The mean nearest-neighbour distance of TaNbAl10 (P312) as a function of biaxial strain in the (0001) plane

At which biaxial strain in the (0001) plane does the mean nearest-neighbour distance of TaNbAl10 (P312) come to 2.794 Å, within 0.001 Å? We answer this with calculations using PBE in VASP. The settings available for the runs were 0, +0.75, +1.5 and +2.25 %, and no others.

At 0 %, the first calculation gives 2.805 Å. Our first run used the outermost setting there is, and the value it gave is too high. That leaves just one side to explore, so we move on to +0.75 %, which yields 2.799 Å. Drawing a straight line through the last two results, we expect the target at about +1.37 %. The nearest setting we can use is +1.5 %. It gives 2.794 Å. Since the result now agrees with the target within the tolerance, no further runs are needed.